At which strain along [0001] under uniaxial stress does the uniaxial stress of GaAlAs2 (R3m) reach 2.222 GPa, within 0.300 GPa? We answer this with GFN1-xTB calculations in tblite 0.8.0. Only the settings -3, -1.5, +1.5 and +3 % are available for runs.

Starting at -1.5 % gives -1.416 GPa. It is known that more stretching needs more tensile stress. The value so far is too low, so the next run uses +1.5 %, with a result of 1.401 GPa. Fitting a straight line to the last two results puts the target near +2.4 %. The run at +3 %, the nearest setting, gives 2.742 GPa. Both neighbouring settings, +1.5 % and +3 %, miss the tolerance, although the target of 2.222 GPa lies between their results. The search therefore reports +3 % as the closest, with 2.742 GPa. Interpolating linearly between the two results gives an estimate of about +2.4 %.